The question is which strain along [001] under uniaxial stress brings the mean nearest-neighbour distance of HfO2 (P4_2/nmc) to 2.057 Å, within 0.001 Å. Calculations with PBEsol in Quantum ESPRESSO answer it. The set of possible settings is limited to -2.4, -1.2, 0, +1.2 and +2.4 %.

First setting: -1.2 %. Result: 2.072 Å. Too high. A probe at -2.4 % is needed to find the direction. It yields 2.078 Å. The step increased the distance to the target. The search reverses to 0 %, which gives 2.067 Å. Fitting a straight line to the last two points puts the target at about +2.2 %. The run at +2.4 %, the nearest option, gives 2.057 Å. This is close enough to 2.057 Å. The search is complete.

Below is the full list of runs, from first to last.

```
strain (%)  mean nearest-neighbour distance (Å)
-1.2                                      2.072
-2.4                                      2.078
0                                         2.067
2.4                                       2.057
```